The aim is to find the biaxial strain in the (110) plane at which TiVO4 (I-4m2) has a strain normal to the plane of 1.61 % within 0.20 %, using SevenNet-l3i5 calculations in SevenNet. Runs are available only at -2, -1, +1 and +2 %.

Run 1 at -2 %: 2.24 %. The last result is too high. Given that a crystal that is stretched in a plane usually gets thinner across it, the search continues with -1 %. The result there is 1.11 %. The available settings do not reach 1.61 % within the tolerance. It lies between the results for -2 % and -1 %, which are neighbours. -1 % is nearest, with 1.11 %. By linear interpolation, the target corresponds to about -1.4 %.